At what biaxial strain in the (11-20) plane does the volume per atom of Zn2SiSnO6 (R3) come to 10.3 Å³, within 0.1 Å³? Calculations with PBEsol in the unnamed code provide the answer. I could run the calculations only at the following settings: 0, +1.2, +2.4 and +3.6 %.

I began at 0 %, which gave 9.8 Å³. The last result was too low, and because stretching a crystal usually gives it more volume, the following run used +2.4 %. It returned 10.1 Å³. According to a linear estimate, the target lies at about +4.0 %. The run at +3.6 %, as close to this as the settings allow, gave 10.3 Å³. This is within the tolerance, so the search ended there after three runs.